### Searching crystals of space group Pmm2 that contain tin for a specified maximum zone-centre phonon frequency without LO shift

Which of 8 crystals of space group Pmm2 that contain tin has a maximum zone-centre phonon frequency without LO shift of 207.33 cm⁻¹, within 4.00 cm⁻¹, is determined by calculating the maximum zone-centre phonon frequency without LO shift of one candidate at a time with MACE-MPA-0 in MACE. Earlier calculations give the following values of volume per atom for the candidates.

| candidate | volume per atom (Å³) |
|---|---|
| Zn3Ni3Sn2 | 14.93 |
| Ni3Pd3Sn2 | 14.83 |
| Ni3Cu3Sn2 | 13.60 |
| Ni6Sn2BiSb | 16.32 |
| CuPd5Sn2 | 16.15 |
| Mg2TiSnO6 | 13.80 |
| Ni3Au3Sn2 | 16.44 |
| Ni3Ag3Sn2 | 16.12 |

Earlier results for crystals of space group Pmm2 that contain tin show that those with a larger volume per atom mostly have a lower maximum zone-centre phonon frequency without LO shift. This guides the choice of candidates.

Starting with Ni3Ag3Sn2, the calculated maximum zone-centre phonon frequency without LO shift is 186.96 cm⁻¹.

This is below the target, so a crystal with a smaller volume per atom is taken next: Zn3Ni3Sn2, with a volume per atom of 14.93 Å³. It gives 199.33 cm⁻¹.

Since the value falls short of the target, the search moves to a smaller volume per atom and takes Ni3Pd3Sn2 (14.83 Å³). Its result is 209.57 cm⁻¹.

This meets the target within the tolerance, and the crystal sought is thus identified.